The aim of this search is the pressure that brings the volume per atom of Ga2BiAs (P-4m2) to 21.66 Å³ within 0.03 Å³. All runs use LDA in SIESTA. I can only run calculations at the following settings: 0, 0.5, 1, 1.5 and 2 GPa.

I started at 0 GPa, which gives 21.83 Å³. The value so far was too high. Since pressure lowers the volume per atom, I moved to 1 GPa, on the side this points to, and obtained 21.52 Å³. From a straight line through the two most recent points, the target should be near 0.55 GPa. Running at 0.5 GPa, the closest available setting, gives 21.67 Å³. Since this is within the tolerance, no further runs were needed.